Which of the crystals that contain phosphorus has the required isotopically pure lattice thermal conductivity at 300 K

Which of 15 crystals that contain phosphorus has an isotopically pure lattice thermal conductivity at 300 K of 42.58 W/(m K), within 2.00 W/(m K)? To answer this, we calculate the isotopically pure lattice thermal conductivity at 300 K of one candidate after another with PET-MAD-S 1.6 in UPET.

For all candidates, the mean atomic mass is known in advance. The values are as follows.

```
candidate   structure  mean atomic mass (u)
Al2GaP3          P3m1                    36
Ga2InAsP2       I-4m2                    65
In3SbAsP         P3m1                    95
AuP2           P2_1/c                    86
GaIn5SbP5        Pmm2                    77
Ga2InSb2P        P3m1                    88
Ga4AsP3         P-4m2                    56
Al3Ga2P5        I-4m2                    38
AlP          P4_2/mnm                    29
Ga2In3P5         Imm2                    64
Al2Ga2InP5       Imm2                    46
Al2GaP3          Imm2                    36
AlInAsP          P3m1                    62
Al2GaInP4       P-4m2                    45
GaB3P4          P-43m                    28
```

Among crystals that contain phosphorus, a higher mean atomic mass has mostly gone together with a lower isotopically pure lattice thermal conductivity at 300 K in earlier results. We use this tendency to choose among the candidates.

1. The first candidate is Ga2In3P5. Its isotopically pure lattice thermal conductivity at 300 K comes out as 36.02 W/(m K).
2. The result falls short of the target. We therefore turn to Ga4AsP3, whose mean atomic mass is lower at 56 u, and obtain 41.54 W/(m K).

This meets the requirement, and the search is complete after two runs.